At which pressure does the c-axis product of resistivity and mean free path of Ru (hcp) reach 3.71 ×10⁻¹⁶ Ω m², within 0.01 ×10⁻¹⁶ Ω m²? Calculations with PBEsol in the unnamed plane-wave code can answer this. Runs were possible at a fixed set of settings only. These were 0, 4, 8, 12 and 16 GPa.

We start at 0 GPa. The result is 3.76 ×10⁻¹⁶ Ω m². The first run sat at one end of the range of settings, and its value was too high. That leaves only settings on one side. The next run uses 4 GPa. It gives 3.74 ×10⁻¹⁶ Ω m².

The change helped but fell short. A run further along, at 12 GPa, gives 3.69 ×10⁻¹⁶ Ω m². Fitting a straight line to the last two runs gives about 8.8 GPa. So the next run is at 8 GPa. It gives 3.71 ×10⁻¹⁶ Ω m². The target is reached, and the search ends after four runs.